# Looking through crystals of two elements for the right mean nearest-neighbour distance

We have 15 crystals of two elements and want one whose mean nearest-neighbour distance is 2.68 Å, give or take 0.04 Å. The mean nearest-neighbour distance is calculated with VASP at the mBEEF level, one crystal at a time.

We can make use of the mean atomic mass, which is known for every candidate and given in this table.

```
candidate  structure  mean atomic mass (u)
Al3Co2         P-3m1                 39.76
V3Ru            Cmcm                 63.47
VRu        CsCl type                 76.01
NbAu3         P4/mmm                170.95
SiO2          P3_221                 20.03
Mo3C2         P4/mbm                 62.37
ZrN        rock salt                 52.62
SiC         wurtzite                 20.05
CrPd4           I4/m                 95.54
GeO2          P3_121                 34.88
HgSe        wurtzite                139.78
AgPt       CsCl type                151.48
GeSn            Pmma                 95.67
Cu3Pd       P6_3/mmc                 74.26
CdS           P6_3mc                 72.23
```

Earlier results for crystals of two elements show that those with a higher mean atomic mass mostly have a larger mean nearest-neighbour distance. We use this to guide our choice. The search starts with Cu3Pd, for which we obtain 2.55 Å. That falls short of the target, so we choose a candidate with a higher mean atomic mass, namely GeSn at 95.67 u. The calculation gives 2.60 Å. A linear estimate from the last two results suggests a mean atomic mass of about 129.93 u. Among those left, HgSe is nearest at 139.78 u. Its result is 2.68 Å. This lies within the tolerance, so we have found our crystal after three runs.